# Finding the share of Ni replaced by Pt that sets the longitudinal speed of sound of NiSi2 (fluorite)

For NiSi2 (fluorite), we search for the share of Ni replaced by Pt that gives a longitudinal speed of sound of 6.791 km/s within 0.100 km/s. The runs use PET-OMAD-S in UPET. Calculations are available only at 0, 25, 75 and 100 %.

A first run at 25 % yields 5.765 km/s. The value lies below the target. A second run, at 0 %, gives 6.749 km/s and shows the direction. The result lies within the tolerance. The search ends after two runs.